A minimum direct gap of 3.956 eV, within 0.100 eV, is the target for a search among 11 crystals of space group R-3c. The calculations use SCAN in VASP, one candidate after another.

For each candidate, the mean atomic mass is already available:

```
candidate  mean atomic mass (u)
In2O3                        56
LuAlO3                       50
NaNO3                        17
Cs6Br4O                     103
LuScO3                       54
Ga2O3                        37
LuYO3                        62
LaScO3                       46
LiNbO3                       30
LaAlO3                       43
ZnCO3                        25
```

Earlier results for crystals of space group R-3c show that those with a higher mean atomic mass mostly have a smaller minimum direct gap. This guides the choice among the candidates.

The calculation for Cs6Br4O comes first and yields 2.242 eV.

Since the value lies below the target, LuYO3 is chosen next for its lower mean atomic mass of 62 u. It yields 3.641 eV.

A straight line through the last two results puts the target at a mean atomic mass of about 53 u. Of the crystals left, LuScO3 comes nearest (54 u) and gives 3.470 eV.

Against the rule of thumb, LuScO3 moved the result away from the target. The mean atomic mass alone does not decide the outcome. To raise the result, a crystal with a lower mean atomic mass is taken: LaAlO3 (43 u). Its result is 4.529 eV.

A linear estimate from the last two results points to a mean atomic mass of about 49 u. The closest remaining candidate is LuAlO3, at 50 u, which gives 3.976 eV.

This is the crystal that was looked for, and the search stops here.